The target is a minimum direct gap of 1.34 eV, within 0.10 eV, among 11 crystals of three elements. We evaluate the candidates singly with LDA in SIESTA.

The following table collects the volume per atom of the candidates, taken from earlier calculations.

| candidate | volume per atom (Å³) |
|---|---|
| InAlSb2 (P3m1) | 31.256 |
| NaNbN2 (R-3m) | 11.522 |
| YAgO2 (R-3m) | 15.788 |
| SrTiO3 (I4/mcm) | 11.505 |
| ZnGeO3 (R-3c) | 10.476 |
| Si3GeO8 (C2/m) | 8.084 |
| ScB2N3 (Fmm2) | 9.433 |
| Cu5AuI6 (P3m1) | 26.921 |
| GaAlSb2 (R3m) | 28.398 |
| SrZn2As2 (P-3m1) | 21.227 |
| TiIrSb (half-Heusler) | 18.723 |

The search draws on earlier results for crystals of three elements, in which the minimum direct gap is mostly smaller where the volume per atom is larger.

For ScB2N3, the first candidate, we obtain a minimum direct gap of 1.91 eV. Too high. The next candidate, NaNbN2, has a larger volume per atom (11.522 Å³) and yields 1.29 eV. It is the crystal the search is after, so no further candidate is checked.